Matching a wanted effective electron mass within a set of crystals that contain phosphorus

Target: an effective electron mass of 0.04 mₑ, with a tolerance of 0.01 mₑ. Candidates: 8 crystals that contain phosphorus. Each is calculated in turn with PBE in Quantum ESPRESSO.

From earlier calculations, the band gap of each candidate is already known:

```
candidate,structure,band gap (eV)
Ga3As2P,Cm,0.6
Ga3PO7,R3m,3.1
Al3BAs2P2,Pmm2,0.7
AlGa2P3O12,C2,4.7
Li3PO4,Pmn2_1,6.0
Al4As3P,Amm2,1.3
AlP,R-3m,0.7
Al4AsP3,R3m,1.3
```

The choice is guided by earlier results for crystals that contain phosphorus, where a larger band gap mostly went along with a larger effective electron mass.

For Al3BAs2P2, the first crystal calculated, the effective electron mass is 0.36 mₑ. The last value is too high. A smaller band gap points to Ga3As2P, at 0.6 eV, which gives 0.04 mₑ. The value is within the tolerance, so the search ends with this crystal after two runs.